### Finding the biaxial strain in the (10-10) plane at which In2Ag4BrCl5 (P3m1) attains a chosen volume per atom

I sought the biaxial strain in the (10-10) plane at which the volume per atom of In2Ag4BrCl5 (P3m1) reaches 32.32 Å³ within 0.02 Å³, using SevenNet-0 calculations in SevenNet. Calculations can be carried out only at the following settings: -1, 0, +1 and +2 %.

My first run used 0 % and gave a value of 32.19 Å³. The value obtained so far was too low. Since stretching a crystal usually gives it more volume, I chose +1 % as the next setting, which gave 32.33 Å³. The result agrees with the target within the tolerance, and the search was complete after two runs. If I interpolate between the runs, I obtain about +0.93 % as the setting giving exactly 32.32 Å³.